The aim was a density of 5.89 g/cm³ for AlCo (R-3m), with a tolerance of 0.02 g/cm³, reached by varying the biaxial strain in the (0001) plane. All runs were done in VASP 6.6.1 at the PBEsol level. Runs were available for -2, -1, 0, +1 and +2 %, and only for these.

At -2 %, the starting point, the result was 6.15 g/cm³. The result up to this point was too high, and stretching a crystal usually lowers its density. The search accordingly moved to 0 %, where the value was 5.97 g/cm³. A linear estimate from the last two runs put the target at about +0.9 %. The run was made at +1 %, the closest setting available, and gave 5.89 g/cm³. The search ended here, since the result was within the tolerance.